### Searching crystals that contain aluminium for a wanted density

Goal: a density of 8.83 g/cm³, within 0.20 g/cm³. Candidates: 14 crystals that contain aluminium. Method: PBE in VASP, one candidate per run. Each candidate has a known mean atomic mass, as follows:

```
candidate           mean atomic mass (u)
Al3InAs3N (Pmm2)                    54.3
LuAl3O6 (R-3)                       35.2
AlAuTe2 (R-3m)                     119.8
AlInNi2 (P4/mmm)                    64.8
Sc4AlInBN7 (Cm)                     30.7
AlBiO4 (P3_121)                     50.0
Zn2AlGa2InO8 (Cm)                   38.6
CrAl3 (Cu3Au type)                  33.2
AlIn2Sb2P (C2/m)                    88.5
Y2AlGa2N5 (I4mm)                    41.4
Mn4Al11 (P-1)                       34.4
TaAl (Cmmm)                        104.0
AlAg6Sb (Pmm2)                      99.5
Al2NiRu (P4mm)                      53.4
```

For crystals that contain aluminium, a higher mean atomic mass mostly means a higher density. We use this to choose the next candidate. We calculate CrAl3 first. It gives 3.72 g/cm³. Too low. We move to a higher mean atomic mass and pick TaAl, whose mean atomic mass is 104.0 u. This gives 10.27 g/cm³. A straight line through the last two results puts the target at a mean atomic mass of about 88.4 u. Of the remaining candidates, AlIn2Sb2P comes nearest (88.5 u). It gives 5.50 g/cm³. A straight line through the last two results reaches the target at a mean atomic mass near 99.3 u. The closest candidate still left is AlAg6Sb (99.5 u), which gives 8.90 g/cm³. That matches the target. The search stops here.